### A search over the biaxial strain in the (0001) plane for a target maximum zone-centre phonon frequency without LO shift of BeO (wurtzite)

Calculations with PBEsol in VASP 6.6.1 are used to find a biaxial strain in the (0001) plane for BeO (wurtzite). At that setting, the maximum zone-centre phonon frequency without LO shift should equal 859 cm⁻¹ within 1 cm⁻¹. Runs are possible at -1, -0.5, 0, +0.5 and +1 %, and at no other setting.

We begin at 0 %. The result is 871 cm⁻¹. This is too high. One run does not show which way to go. A second run is therefore made at +1 %. It gives 859 cm⁻¹. The result is close enough to 859 cm⁻¹. The search is complete after two runs.